### Searching crystals of three elements for a chosen volume per atom

We look for a crystal among 11 crystals of three elements with a volume per atom of 13.22 Å³. A deviation of up to 0.70 Å³ is accepted. Each candidate is calculated separately with VASP at the PBEsol level.

The table below gives the known mean atomic mass of each candidate.

\begin{tabular}{lr}
\hline
candidate & mean atomic mass (u) \\
\hline
CdAs2O6 (P-31m) & 40 \\
GeSnTe2 (R-3m) & 112 \\
Tl2CO (P3m1) & 109 \\
LaAlTe3 (I-4m2) & 110 \\
LaMnAl2 (P4/mmm) & 62 \\
LiGaO2 (Pna2\_1) & 27 \\
HgSiO3 (C2/m) & 55 \\
NiPdGe2 (Pmn2\_1) & 78 \\
MgZnCu2 (Heusler) & 54 \\
Ge3Se2S (P-3m1) & 68 \\
VCrB2 (Amm2) & 31 \\
\hline
\end{tabular}

For crystals of three elements, earlier results link mean atomic mass and volume per atom. A higher mean atomic mass usually means a larger volume per atom. The choice follows that link. The first candidate is VCrB2. Its volume per atom comes out as 8.49 Å³. The result is below the target. The next candidate should have a higher mean atomic mass. We take MgZnCu2, whose mean atomic mass is 54 u, and get 13.45 Å³. This is the crystal the search was after. It took two runs to find it.